Which of 13 crystals that contain beryllium has a band gap of 5.128 eV, within 0.400 eV? Candidates are run in turn with GLLB-SC in GPAW 26.7.0. Relaxation of the structures had been done separately with PBEsol. The known mean atomic mass of each candidate is listed below.

```
candidate	structure	mean atomic mass (u)
BeHgS2	P-4m2	68.4
BeCdTeSe	P3m1	82.0
BeCdNCl	P3m1	42.7
BeCdSeS	R3m	58.1
Be3Te2S	Cc	52.4
BeO	P4_2/mnm	12.5
Be4Se3S	P-43m	38.1
Zn4Be2Te3Se3	Cm	74.9
ZnBeS2	P-4m2	34.6
MgZn2Be2O5	Cm	25.3
Zn2BeHgTe4	C2	106.3
Zn2BeSeS2	Imm2	47.1
CsBe2BO3F2	R32	27.5
```

Guiding rule, from earlier results for crystals that contain beryllium: the mean atomic mass and the band gap mostly move in opposite directions, so a higher mean atomic mass points to a smaller band gap. Starting with BeCdSeS, the calculated band gap is 3.392 eV. This is too low, so a crystal with a lower mean atomic mass is next: BeCdNCl, with 42.7 u. It gives 1.606 eV. The result for BeCdNCl moved away from the target, against the rule of thumb. Mean atomic mass is therefore not the only factor. The search continues. Since the result is below target, BeO is chosen for its lower mean atomic mass of 12.5 u. It gives 10.895 eV. The last two results, joined by a straight line, point to a mean atomic mass of roughly 31.2 u. Next: ZnBeS2 (34.6 u), result 4.982 eV. The value agrees with 5.128 eV within tolerance, which identifies this crystal as the one being searched for.